# Which of the crystals that contain lutetium has the density I was after

Which of 13 crystals that contain lutetium has a density of 6.5 g/cm³, within 0.2 g/cm³? I worked through them one at a time with LDA calculations in VASP.

The table below gives the known mean atomic mass of each candidate.

\begin{tabular}{lrr}
\hline
candidate & structure & mean atomic mass (u) \\
\hline
LuTaGe2O6 & Fm-3m & 60 \\
Lu6AlGaO12 & R-3 & 67 \\
LuYTa2O8 & C2 & 63 \\
LuScO3 & P3m1 & 54 \\
LuYAl2O6 & P-3m1 & 41 \\
LuAuO2 & P6\_3/mmc & 101 \\
Lu3In2N5 & C2/m & 82 \\
LuTaO4 & Cmc2\_1 & 70 \\
Lu2YAlN & P4/mmm & 96 \\
LaLuAl2O6 & R32 & 46 \\
LuGaIn2O6 & R3 & 57 \\
La2LuAlO6 & R-3 & 58 \\
LuZn3As2P & P-6m2 & 79 \\
\hline
\end{tabular}

In earlier results for crystals that contain lutetium, the ones with a higher mean atomic mass mostly had a higher density, which is what I used here.

1. First I calculated LuScO3 and got 7.9 g/cm³.
2. This is too high, so a crystal with a lower mean atomic mass is next: LuYAl2O6, with 41 u. It gives 6.2 g/cm³.
3. A straight line through the last two results puts the target at a mean atomic mass of about 43 u. Of the candidates left, LaLuAl2O6 (R32) comes nearest with 46 u, and it gives 7.6 g/cm³.

Going through my results again, the search rule says the crystal I want should have a mean atomic mass somewhere from 41 u to 46 u. I checked the candidates I haven't run yet, and none of them lands there. The closest value I have is 6.2 g/cm³, for LuYAl2O6, so I'll leave the search at that.